We look for the biaxial strain in the (010) plane that brings the volume per atom of BaSrTi2O6 (Amm2) to 12.085 Å³, allowing a deviation of 0.020 Å³. The runs are PBEsol calculations carried out in Quantum ESPRESSO. Here the available settings are -1, -0.5, 0, +0.5 and +1 %, and results exist for no others.

The first run, at 0 %, gives 12.279 Å³. The result up to now is too high. It is known that stretching a crystal usually gives it more volume, so the setting should be changed in that sense, and we therefore try -1 %, obtaining 12.095 Å³. This meets the target of 12.085 Å³ within the tolerance, which ends the search.